This search aimed to find the thickness of a film with (001) faces that brings the minimum direct gap of ZrGeO4 (I4_1/a) to 3.837 eV, within 0.004 eV. All runs used PBEsol in VASP 6.6.1. Runs were only possible at 5.3, 7.9, 10.5 and 13.2 Å.

The search began at 10.5 Å. The result was 3.912 eV. Because the value was too high and one run gave no direction, we made a second run at 7.9 Å. It came out at 3.911 eV.

The direction was right, but the step fell short. We went further, to 5.3 Å, and got 3.837 eV. This was close enough to 3.837 eV, which ended the search after three runs.